This section looks for the biaxial strain in the (0001) plane that gives TiSiC2 (R3m) a density of 3.601 g/cm³, within 0.010 g/cm³. All runs use PET-MAD-S 1.6+D3(BJ) in UPET. Calculations are available only at -2, -1, 0, +1 and +2 %.

A first calculation at -2 % yields 3.709 g/cm³. A result that is too high calls for a change of setting. The change is chosen because stretching a crystal usually lowers its density. 0 % is taken next. It yields 3.597 g/cm³. The tolerance is met. The search took two runs in total.